**Finding among crystals that contain chromium a crystal with a target maximum zone-centre phonon frequency without LO shift**

Using PET-OMat-S in UPET, we calculated the maximum zone-centre phonon frequency without LO shift of one candidate at a time, looking among 10 crystals that contain chromium for a value of 628.3 cm⁻¹ within 20.0 cm⁻¹. The volume per atom of each candidate was already known from earlier calculations and is listed below.

| candidate | volume per atom (Å³) |
|---|---|
| VCr (CsCl type) | 12.378 |
| CrCuS2 (R3m) | 16.450 |
| CrW7 (C2/m) | 15.676 |
| Ta3Cr3N4 (P4mm) | 10.774 |
| NbCrW3N5 (P3m1) | 10.211 |
| CrAlInCu (P4mm) | 15.398 |
| ZrHf2Cr2N5 (I4/mmm) | 10.912 |
| Sr2MnCrO6 (P4/mmm) | 11.595 |
| LaLuCrGa6 (F-43m) | 19.281 |
| RbCrCuN2 (P-4m2) | 16.297 |

Among crystals that contain chromium, earlier results showed that the maximum zone-centre phonon frequency without LO shift was mostly lower where the volume per atom was larger. The search followed this trend. Starting with CrW7, we found a maximum zone-centre phonon frequency without LO shift of 248.0 cm⁻¹. The last value fell short of the target, so NbCrW3N5, with its smaller volume per atom of 10.211 Å³, was calculated next, giving 632.6 cm⁻¹. This crystal met the target within the tolerance, and the search ended after two runs.